**Change in volume per atom of ZrMo3N4 (P-3m1) versus pressure: search for a target value**

The aim is to find the pressure at which the change in volume per atom of ZrMo3N4 (P-3m1) reaches -1.76 %, within 0.10 %. Calculations with r2SCAN in VASP 6.6.1 are used. Results can be obtained for 3, 6, 9 and 12 GPa, but not for intermediate or other settings.

The first run, at 3 GPa, gives -0.91 %. With the value of the first run too high at the extreme setting, the search can proceed in one direction only. It continues with 6 GPa, giving -1.77 %. This satisfies the target within tolerance, and the search ends.